The task is to bring the mean nearest-neighbour distance of GaAlN2 (P-4m2) to 1.9037 Å, within 0.0006 Å, by changing the biaxial strain in the (001) plane. Each run is an r2SCAN+rVV10 calculation in VASP. Only a fixed set of settings can be used. These are -1, -0.5, 0, +0.5 and +1 %.

At -0.5 %, the first run gives 1.9007 Å. With the value too low, and knowing that stretching a crystal usually moves its atoms apart, we choose +0.5 %. This run gives 1.9063 Å. We draw a straight line through the last two results. It meets the target near +0.04 %. We run at 0 %, the closest setting, and get 1.9035 Å. That is within the tolerance, so the search stops here.